# Crystals that contain aluminium: looking for a suitable minimum direct gap

Here is the search for a minimum direct gap of 2.325 eV, within 0.200 eV, among 9 crystals that contain aluminium. The minimum direct gap was calculated for one candidate at a time, with PBE+D3 in SIESTA 5.4.2. For each candidate, the mean nearest-neighbour distance is known from earlier work, and I've listed it below.

| candidate | mean nearest-neighbour distance (Å) |
|---|---|
| Al2AsP (R3m) | 2.408 |
| AlCl3 (C2/m) | 2.353 |
| AlGaSbAs (P3m1) | 2.545 |
| Mg3Al2O6 (R3m) | 1.934 |
| AlGa4Sb5 (I-4) | 2.684 |
| AlHO2 (Pmn2_1) | 1.363 |
| AlGa5N6 (Cm) | 1.941 |
| AlInAs2 (P-4m2) | 2.536 |
| AlBPN (P-6m2) | 1.841 |

Among crystals that contain aluminium, a larger mean nearest-neighbour distance usually goes with a smaller minimum direct gap, at least in earlier results. That steered which candidates I picked.

The first candidate was AlCl3, with a minimum direct gap of 5.083 eV.

With the result too high, I turned to AlGa4Sb5, which has a larger mean nearest-neighbour distance (2.684 Å), and obtained 0.180 eV.

A linear estimate from the last two points suggests a mean nearest-neighbour distance of roughly 2.539 Å. The closest remaining candidate is AlInAs2 at 2.536 Å, which gave 0.656 eV.

That is too low, so the next candidate had a smaller mean nearest-neighbour distance: Al2AsP, at 2.408 Å. It gave 2.217 eV.

So this is the crystal in question, and the search ended after four runs.